For a set of 14 crystals that contain tungsten, the task is to find one with a volume per atom of 8.85 Å³, within 0.30 Å³. Candidates are calculated one by one with PET-OMat-S in UPET.

The candidates and their known mean atomic masses are listed in the table.

```
candidate         mean atomic mass (u)
TaNi6W (P-6m2)                    89.6
MnW (Cmmm)                       119.4
MgPt2W (P4/mmm)                  149.6
Ti3WCN (Imm2)                     58.9
NiIrW2 (Pmmm)                    154.6
CoWAs (P4/nmm)                   105.9
TiNb5Ru7W (Amm2)                 100.3
W2Te (P-3m1)                     165.1
TaW2MoCN3 (P3m1)                  87.3
NbWMoC3 (P3m1)                    68.1
VCrW2N4 (P2/m)                    65.8
Nb5W3 (Cmm2)                     127.0
V6WN7 (R-3)                       42.0
PtIrW2 (Pmm2)                    188.7
```

The next candidate was chosen using a trend from earlier results for crystals that contain tungsten: a higher mean atomic mass mostly goes with a larger volume per atom. For the first candidate, VCrW2N4, the result is 9.38 Å³. Too high, so a crystal with a lower mean atomic mass is tried: Ti3WCN, at 58.9 u, which gives 12.83 Å³. The result for Ti3WCN moved away from the target, against the rule of thumb, so the mean atomic mass is not all that counts. The search continues. Since the value is too high, the next candidate is V6WN7, with a lower mean atomic mass of 42.0 u. Its result is 9.02 Å³. This crystal meets the target within the tolerance, which ended the search after three runs.